The task is to find, among 12 crystals of space group P3m1, one whose bulk modulus is 113 GPa, within 10 GPa. I calculate candidates one by one with PET-OMAD-S in UPET. We already have the volume per atom for every candidate from earlier calculations. They are:

```
candidate   volume per atom (Å³)
TiTa4WC6                   10.66
AlCuAg                     14.57
Mg2CuAsP                   18.09
Ca2SbCl                    32.80
ZrTa4WC6                   11.07
Zn2CdHgSe4                 25.33
HfTa4WC6                   11.01
MgCd2Te2Se                 31.65
NbWSi2C4                   11.80
AlGa5In2P8                 21.45
CuAuPdSn2                  18.62
Hf2TiCN2                   10.99
```

Among crystals of space group P3m1, a larger volume per atom mostly goes with a lower bulk modulus, according to earlier results. That guides which candidate I try.

First comes NbWSi2C4. Its bulk modulus is 213 GPa.

Too high, so I move to a larger volume per atom. CuAuPdSn2 has 18.62 Å³ and comes out at 104 GPa.

CuAuPdSn2 comes out at 104 GPa, close enough to 113 GPa, after two runs.